I want to know at what biaxial strain in the (0001) plane the minimum direct gap of AlInAsP (P3m1) comes to 1.665 eV, within 0.008 eV, and I determine this from r2SCAN+rVV10 calculations run in VASP 6.6.1. I did not relax the structures in this step. They had been relaxed with PBEsol beforehand. Only the following settings can be run: -0.75, 0, +0.75 and +1.5 %.

At 0 % the result is 1.724 eV. The result lies above the target. To see which way the value moves, I made a second run at +0.75 %. It comes out at 1.669 eV. That meets the target within tolerance. I ended the search after two runs.